**Finding the biaxial strain in the (001) plane at which SiO2 (rutile) reaches a target in-plane stress**

At which biaxial strain in the (001) plane does the in-plane stress of SiO2 (rutile) reach 9.5 GPa, within 2.0 GPa? We answer this with non-SCC DFTB calculations in DFTB+ 25.1. Only a fixed set of settings can be used. These are -2, -1, +1 and +2 %.

At -2 %, the first run gives -19.6 GPa.

The last run gives a value that is too low. The next setting follows from the fact that more stretching needs more tensile stress. It is -1 %, and it gives -9.3 GPa.

By a straight line through the last two runs, the target lies near +0.8 %. The nearest setting is +1 %. It yields 8.3 GPa.

The result lies within the tolerance of the target value. We stop.